**Finding a set band gap among crystals that contain calcium**

This search covers 15 crystals that contain calcium. The target band gap is 1.67 eV, within 0.10 eV. Candidates are calculated one after the other with PBE in VASP. The candidates and their mean nearest-neighbour distance, as known from earlier calculations, are as follows.

| candidate | structure | mean nearest-neighbour distance (Å) |
|---|---|---|
| SrCaTiSnO6 | I-4 | 2.0951 |
| CaTe | NiAs type | 3.2131 |
| Ca2Ru2N3F3 | Fmm2 | 2.0056 |
| Ca2ZrTiO6 | Amm2 | 2.0037 |
| Ca2ZrSnO6 | Amm2 | 2.0756 |
| CaMg10Cd | P6/mmm | 3.0892 |
| CaLi | CsCl type | 3.4402 |
| Sr3CaSe4 | Cmmm | 3.0838 |
| CaAgAs | P6_3/mmc | 2.8146 |
| Ca3Al2N4 | C2/c | 2.0957 |
| CaLi10Cd | P6/mmm | 2.9250 |
| CaTe | rock salt | 3.1995 |
| CaFeCoAs2 | I-4m2 | 2.4810 |
| Sr2Ca2InBi | Pmm2 | 3.3250 |
| CaMnI2F2 | R-3m | 2.3316 |

Earlier results for crystals that contain calcium show a trend. Those with a larger mean nearest-neighbour distance mostly have a smaller band gap. This guides the choice of candidates. The search starts with Ca2ZrTiO6. Result: 3.00 eV. This is too high. The next choice is CaFeCoAs2, whose mean nearest-neighbour distance is larger, at 2.4810 Å. It gives 0.00 eV. A straight line through the last two results puts the target at a mean nearest-neighbour distance of about 2.2153 Å. Closest among those left is CaMnI2F2 (2.3316 Å), which gives 1.71 eV. This crystal is the one sought. The search ends.